## Selecting from crystals that contain tin for a required minimum direct gap

The aim is to find which of 12 crystals that contain tin has a minimum direct gap of 0.8 eV to within 0.1 eV. Candidates are taken one at a time and calculated with revTPSS in VASP 6.6.1. The candidates and their mean nearest-neighbour distance, as known from earlier calculations, are these:

```
candidate     structure  mean nearest-neighbour distance (Å)
CsSnI2Cl           Pmmm                                3.207
HfSnO4            P-4m2                                2.048
BeSnAs2             R3m                                2.391
Sr2TiSnO6        P4/mmm                                2.142
GeSnTeS             R3m                                2.802
Sn3As4            P-43m                                2.655
SnPb4Te4Se          R3m                                3.174
Si2SnO6              C2                                1.668
Mg4Si2GeSnN8         P1                                1.861
Mg2TiSnO6        P4/mmm                                2.081
GeSnO4           I4_1/a                                1.864
HfSnO4             Cmmm                                2.081
```

In crystals that contain tin, as earlier results show, the minimum direct gap mostly decreases as the mean nearest-neighbour distance becomes larger. This served as our guide in the search.

For Mg2TiSnO6, the first candidate, the calculated minimum direct gap is 2.1 eV. To bring the value down, we take Sn3As4, which has a larger mean nearest-neighbour distance (2.655 Å). This gives 0.8 eV. This is the crystal we were looking for, so the search ends here.